This section looks for the pressure that gives ScZn2Se3F (P-6m2) a mean nearest-neighbour distance of 2.47 Å, within 0.01 Å. All runs use PET-OMAD-S in UPET. Calculations are available only at 0, 2, 4 and 8 GPa.

The search starts at 0 GPa. The result is 2.49 Å. A result that is too high calls for a change of setting. The change is chosen because pressure usually brings the atoms closer together. 4 GPa is taken next. It yields 2.45 Å.

By a straight line through the last two results, the target lies at about 2.0 GPa. Of the available settings, 2 GPa is nearest. It yields 2.47 Å. The tolerance is met. The search took three runs in total.